# Finding the share of S replaced by Te that gives Pb4SeS3 (Pmmm) a target density

We look for the share of S replaced by Te at which Pb4SeS3 (Pmmm) has a density of 7.67 g/cm³, within 0.02 g/cm³, and run SevenNet-0 calculations in SevenNet to find it. Runs exist only at the following settings: 0, 33.3, 66.7 and 100 %.

We start at 100 % and obtain 7.85 g/cm³.

A value that is too high at the outermost setting leaves only one direction open. The search therefore tries 66.7 % next and obtains 7.70 g/cm³.

We keep the direction and extend the step to 33.3 %, which returns 7.62 g/cm³.

Between 33.3 % and 66.7 % the result passes the target of 7.67 g/cm³, but both values stay outside the tolerance and no further setting is available. The best result is 7.70 g/cm³, at 66.7 %. A straight line through the two results reaches the target at about 54 %.